A chosen ionisation energy sought among films that contain antimony

The question was which of 10 films that contain antimony has an ionisation energy of 4.722 eV, within 0.030 eV. The ionisation energy was calculated with LDA in the unnamed plane-wave code, for one candidate at a time. Listed below is the band gap of each candidate, taken from earlier calculations.

```
candidate         crystal structure                     film  band gap (eV)
Ga2SbP(110)                       –    9 Å, P at the surface           0.34
InSb(110)               zinc blende                    9.1 Å           0.68
GaInSbAs(11-20)                 R3m                    4.3 Å           1.29
Ga2SbAs(11-20)                    –   8 Å, As at the surface           1.14
Li3Sb(11-20)               P6_3/mmc                    6.8 Å           0.86
Al2InBSb4(11-20)                R3m                   10.5 Å           0.31
In3Sb2As(110)                     –  14 Å, As at the surface           0.39
K3Sb(110)                     Fm-3m                    8.7 Å           0.19
GaSb(11-20)                       –   8 Å, Sb at the surface           0.87
In3Sb2P(110)                      –   14 Å, P at the surface           0.28
```

Among films that contain antimony, earlier results indicate that the ionisation energy is mostly higher where the band gap is larger. This served as a guide in the search.

For Ga2SbP(110), the first candidate, the ionisation energy came out as 5.050 eV.

To bring the result down, K3Sb(110) was taken next, as its band gap of 0.19 eV is smaller. It gave 3.076 eV.

A linear estimate from the last two results places the target at a band gap of about 0.32 eV. The nearest remaining candidate is Al2InBSb4(11-20), at 0.31 eV, which gave 4.741 eV.

This crystal is therefore the one that was looked for, and the search was ended there.